**Finding the strain along [1-100] under uniaxial stress that gives MgSiO3 (R3c) a chosen minimum direct gap**

Goal: a minimum direct gap of 5.519 eV for MgSiO3 (R3c), within 0.008 eV, by choosing the strain along [1-100] under uniaxial stress. Method: PBEsol, run in the unnamed code. Runs are available only at -2.4, -1.6, -0.8 and 0 %.

The search starts at -2.4 %, which gives 5.597 eV. The first run used an extreme setting. Its value is too high. Only settings on one side remain. The next run uses -1.6 %. It gives 5.571 eV.

Draw a straight line through the last two results. It meets the target near 0.00 %. We run the nearest setting, 0 %, and get 5.496 eV. A straight line through the last two runs reaches the target at about -0.49 %. The nearest available setting is -0.8 %. It gives 5.538 eV. The search ends without a match. Settings -0.8 % and 0 % sit next to each other. Their results enclose 5.519 eV. Neither is close enough. The best run is -0.8 %, giving 5.538 eV. A linear estimate places the target at about -0.44 %.